Which of these 14 crystals of four elements reaches a Young's modulus of 232.46 GPa (within 10.00 GPa)? We check one candidate after another with PET-OMat-S calculations in UPET. The table below lists the volume per atom for each candidate, as found in earlier calculations.

```
candidate          volume per atom (Å³)
TaNbAl4Co6 (Pmm2)                 12.82
CsLiAu2S2 (C2/m)                  32.62
Ba2TiMoO6 (Fm-3m)                 13.63
Zr4V4ReW3 (C2/m)                  17.53
Fe2Ni8PdPt (P2/m)                 11.81
FeRuTe2Se2 (P2/m)                 20.07
PrMnSO2 (P4/mmm)                  15.14
Ba2TaAlO6 (Fm-3m)                 13.06
HfTi2NbN4 (P2/m)                  10.50
Pd3Pt3SiGe2 (Pm)                  15.44
Ta5NbC2N4 (Cm)                    11.76
Al2Ga3As4P (Cm)                   23.09
Li2AlGaSe4 (Pc)                   23.87
Ta2CrMoN4 (P3m1)                  12.16
```

Earlier results for crystals of four elements show that those with a larger volume per atom mostly have a lower Young's modulus. We use that to pick the next candidate.

First up is Al2Ga3As4P, with a Young's modulus of 101.04 GPa.

Since that falls short, we go for a smaller volume per atom. PrMnSO2, with a volume per atom of 15.14 Å³, gives 141.73 GPa.

That is too low, so we pick a crystal with a smaller volume per atom next: HfTi2NbN4, whose volume per atom is 10.50 Å³. It gives 347.74 GPa.

Drawing a straight line through the last two points, the target should be near a volume per atom of 13.10 Å³. We take Ba2TaAlO6 (13.06 Å³), the nearest one left, and get 227.08 GPa.

The result falls inside the tolerance, so this crystal is the one we were after.